This search looks for the biaxial strain in the (0001) plane at which the density of B2PN (R3m) equals 3.348 g/cm³, to within 0.009 g/cm³. All runs are done with LDA in Quantum ESPRESSO 7.5. A run can be set up at -2.4, -1.6, -0.8 and 0 %, but not at any other setting.

The search starts at 0 %. The result is 3.239 g/cm³. So far the result is too low. It is known that stretching a crystal usually lowers its density. This points to -0.8 % as the next setting, which gives 3.284 g/cm³. A straight line through the last two runs reaches the target at about -1.94 %. The nearest available setting is -1.6 %, which gives 3.329 g/cm³. The last step went the right way but not far enough. The next run, further on at -2.4 %, gives 3.375 g/cm³. The target of 3.348 g/cm³ falls between two neighbouring settings, -2.4 % and -1.6 %. Neither result is close enough. The closer of the two is -1.6 %, which gives 3.329 g/cm³. Drawing a straight line between the results, the target corresponds to about -1.93 %.